## Search among crystals that contain germanium for a given effective hole mass

The question is which of 10 crystals that contain germanium has an effective hole mass of 0.16 mₑ, within 0.02 mₑ. The effective hole mass is calculated with PBEsol in VASP 6.6.1, one candidate after the other.

For each candidate, the band gap is known from earlier calculations. The table shows these values.

| candidate | structure | band gap (eV) |
|---|---|---|
| Si5Ge3 | P-43m | 0.380 |
| Ge4SnC | P2_1 | 0.453 |
| Ge3SnS8 | C2 | 2.060 |
| GeSb2O6 | P-31m | 1.420 |
| Si3Ge2PbC6 | P31m | 1.660 |
| SiGe5 | P2_1 | 0.507 |
| GeSnSe3S | P1 | 1.314 |
| MgGeAsP | I2_12_12_1 | 1.157 |
| GeSnN2 | R3m | 0.864 |
| MgGe2SeS2 | I4/mmm | 0.402 |

For crystals that contain germanium, earlier results link the two properties. Those with a larger band gap mostly have a larger effective hole mass. The next candidate is chosen on this basis.

We start with Ge3SnS8. It gives 0.61 mₑ. Too high. We pick a candidate with a smaller band gap, GeSnN2 (0.864 eV). The result is 0.86 mₑ. Against the rule of thumb, GeSnN2 moved away from the target. Other factors than band gap matter too. We go on. As the result is too high, Si5Ge3 is chosen next, its band gap of 0.380 eV being smaller. It produces 0.17 mₑ. This crystal meets the target of 0.16 mₑ. The search ends here.